Finding the biaxial strain in the (001) plane at which SiGe4Sn3 (P-43m) reaches a target in-plane stress

Using MACE with MACE-MPA-0, runs at several settings were made to find the biaxial strain in the (001) plane at which the in-plane stress of SiGe4Sn3 (P-43m) is -0.76 GPa, within 0.10 GPa. Only the settings -2.4, -1.2, +1.2 and +2.4 % were available for the runs.

The first run, at +1.2 %, gives 0.71 GPa.
It is known that more stretching needs more tensile stress. As the current value was too high, this pointed towards -1.2 %, and that run returned -0.75 GPa.
Since this result lies within the tolerance, the search was complete after two runs.